This entry finds the biaxial strain in its plane at which the mean nearest-neighbour distance of TaNbPdS6 (single layer) reaches 2.3983 Å, within 0.0010 Å. Calculations with PBEsol in GPAW 26.7.0 supply each value. Runs are possible at 0, +1, +2 and +4 % only.

A first run at 0 % returns 2.3931 Å.

The current value is too low. It is known that stretching a crystal usually moves its atoms apart. This points the search to +2 %, and the run there gives 2.4037 Å.

By a linear estimate from the last two runs, the target lies at about +1.0 %. At the nearest setting, +1 %, the result is 2.3983 Å.

This meets the target of 2.3983 Å within the tolerance, so no further run follows.